**AlGa2SbAs2 (P3m1): reaching a target ionisation energy by varying the thickness of a film with (11-20) faces**

Our aim is an ionisation energy of 5.31 eV for AlGa2SbAs2 (P3m1), within 0.02 eV, by choosing the thickness of a film with (11-20) faces. We find the right setting through HSE06 calculations done with VASP 6.6.1. The crystal structures used here had been relaxed beforehand with r2SCAN. The settings open to us are limited to 4.1, 6.2, 8.2 and 10.3 Å, so only these can be considered.

Our starting point is 6.2 Å. There the result is 5.43 eV. The value is above the target. With only one run we cannot yet tell the direction, so we try 10.3 Å next, which gives 5.27 eV. The runs at 6.2 Å and 10.3 Å lie on either side of the target, so we try 8.2 Å in between and obtain 5.32 eV. The result is within the tolerance of the target value, so no further runs are needed. In total the search took three runs.